## Reaching a set volume per atom in Sr3SnO (Pm-3m) by adjusting the strain along [110] under uniaxial stress

For Sr3SnO (Pm-3m), the strain along [110] under uniaxial stress is varied until the volume per atom reaches 27.05 Å³ within 0.02 Å³. Each run is a PET-MAD-S 1.6 calculation in UPET 0.3.1. The data set covers -3, -2, -1 and 0 % and no intermediate settings.

The first run, at 0 %, gives 27.38 Å³. So far the result is too high, and stretching a crystal usually gives it more volume. This points to -1 % as the next setting. It gives 27.22 Å³. Following a straight line through the last two points, the target should be reached near -2.1 %. At -2 %, the closest available setting, the result is 27.06 Å³. That result is close enough to 27.05 Å³, and the search stops after three runs.